# Adjusting shear strain between [100] and [010] to reach a given mean nearest-neighbour distance in Ni5PdSn2 (Pmm2)

The shear strain between [100] and [010] that brings the mean nearest-neighbour distance of Ni5PdSn2 (Pmm2) to 2.5842 Å ± 0.0020 Å is sought, using PBE in VASP 6.6.1. Calculations can be set up at 0, +2.25, +4.5 and +6.75 % and at no other settings.

A first calculation at 0 % yields 2.5929 Å. The first run already used a setting at the end of the range, and its value came out too high. That leaves only the settings on one side of it, so the next run uses +2.25 %. It gives 2.5839 Å. This is close enough to 2.5842 Å. The search is complete. An interpolation between runs puts the exact value of 2.5842 Å near +2.17 %.